Among 11 crystals of space group R3, I searched for one whose formation energy is -0.61 eV/atom to within 0.10 eV/atom. Each candidate was calculated separately with vdW-DF-cx in SIESTA 5.4.2.

The table below gives the mean nearest-neighbour distance of each candidate, taken from earlier calculations.

| candidate | mean nearest-neighbour distance (Å) |
|---|---|
| GaIn3S6 | 2.5173 |
| Al3GaO6 | 1.8816 |
| Co4SiGe3 | 2.3457 |
| Sc2Br3F3 | 2.2710 |
| Sc2I3Br3 | 2.7293 |
| Sc2GaInS6 | 2.4890 |
| Ag3SBr | 2.5753 |
| Li2ZrWO6 | 1.9613 |
| Sc2GaInO6 | 2.0320 |
| Li2WSnO6 | 1.9548 |
| Ag3SCl | 2.5390 |

Earlier results for crystals of space group R3 link the two properties: a larger mean nearest-neighbour distance mostly means a higher formation energy. I pick the candidate accordingly. I began with Ag3SBr, whose formation energy I calculated as -0.23 eV/atom. Since the value exceeds the target, I took Sc2GaInS6, whose mean nearest-neighbour distance is smaller at 2.4890 Å. The result was -1.48 eV/atom. The two latest results, joined by a straight line, point to a mean nearest-neighbour distance of roughly 2.5491 Å. I chose Ag3SCl, whose mean nearest-neighbour distance of 2.5390 Å is closest, and got -0.24 eV/atom. The result is above the target. Next came GaIn3S6, with a smaller mean nearest-neighbour distance of 2.5173 Å, which gave -0.68 eV/atom. That matches the target of -0.61 eV/atom within the tolerance, so this is the crystal I was after.